**Searching crystals of space group P4mm for a target volume per atom**

Which of 10 crystals of space group P4mm has a volume per atom of 30.1 Å³, to within 0.5 Å³? Calculations with MACE-MPA-0 in MACE 0.3.16, one candidate at a time, answer this.

The mean atomic mass of all candidates is already available, as shown in the following table.

| candidate | mean atomic mass (u) |
|---|---|
| FeNi3Pd2 | 74 |
| NbAlCoCu | 61 |
| TaAl3Ag2 | 80 |
| Ti7Al4Cu3 | 45 |
| Au3Pt3W2 | 193 |
| CoNiCu2 | 61 |
| ZrHf3C2N2 | 85 |
| BaPd2SbP | 101 |
| NiPd2PtSi4 | 72 |
| LaYSb2Te2 | 121 |

For crystals of space group P4mm, previous results suggest that the volume per atom is usually larger when the mean atomic mass is higher. This steers the search.

A first calculation, for ZrHf3C2N2, yields a volume per atom of 12.2 Å³. This is below the target, so we move to a crystal with a higher mean atomic mass, namely LaYSb2Te2 (121 u), which gives 30.2 Å³. The result meets the target of 30.1 Å³, so this is the crystal we wanted.